The search covers 14 crystals that contain copper and looks for a bulk modulus of 118 GPa within 5 GPa. Each candidate is calculated in turn with PET-MAD-S 1.6 in UPET. The following volumes per atom come from earlier calculations on the candidates.

| candidate | structure | volume per atom (Å³) |
|---|---|---|
| Cu2AgSb | P3m1 | 17.1 |
| AlCuAg | P3m1 | 14.8 |
| AlCu6Sn | Pmm2 | 13.0 |
| Ta2Al5Cu | P4/mmm | 15.3 |
| CuAg2AsSe4 | Ama2 | 23.8 |
| CuAg5Bi2 | Pm | 19.9 |
| Cu2HgPbTe4 | I-42m | 31.4 |
| Cu2Ag3PdSn2 | Pm | 16.8 |
| Nb4Cu3 | P6/mmm | 15.3 |
| CuAsS2 | Pnma | 19.8 |
| ZrZnCu2Se4 | I-42m | 23.0 |
| AlCuPt2 | I-4m2 | 14.1 |
| Ba2Cu2CS | P-6m2 | 20.7 |
| Cu4I3Br | P-43m | 26.1 |

For crystals that contain copper, the bulk modulus is mostly lower where the volume per atom is larger, according to earlier results. The next candidate is chosen on this basis.

1. Run 1: AlCuAg, giving 102 GPa.
2. Next, with a smaller volume per atom: AlCu6Sn (13.0 Å³), giving 121 GPa.

This crystal is the match, found after two runs.